Finding the pressure that gives Lu2Ge2O5 (P-3m1) a chosen lattice parameter c

At which pressure does the lattice parameter c of Lu2Ge2O5 (P-3m1) reach 11.502 Å, within 0.080 Å? We answer this with SevenNet-0 calculations in SevenNet 0.13.0. We can run the calculation only at 0, 3, 6, 9 and 12 GPa.

We start the search at 0 GPa, which gives 14.613 Å.

The value so far is too high. Since pressure usually shortens the lattice parameters, the next run moves to 6 GPa, which gives 11.967 Å.

The direction is correct, yet the step falls short. The next run, at 9 GPa, lies further on and yields 11.754 Å.

A straight line through the last two runs reaches the target at about 12.5 GPa. The nearest available setting is 12 GPa, and it gives 11.552 Å.

With this value inside the tolerance, the search stops. It takes four runs in all.